**Finding the biaxial strain in the (11-20) plane at which In2O3 (R-3c) reaches a given electronic permittivity**

The electronic permittivity of In2O3 (R-3c) depends on the biaxial strain in the (11-20) plane. We seek the setting that gives 4.499, within 0.005, using calculations with r2SCAN in the unnamed code. Runs may be carried out at -1.5, -0.75, 0, +0.75 and +1.5 %, and at no other settings.

A first calculation at 0 % gives a value of 4.472.

The value falls short of the target, but one run does not tell us which way to proceed. We therefore try +0.75 %, which gives 4.497.

This lies within the tolerance of the target, and the search ends here after two runs.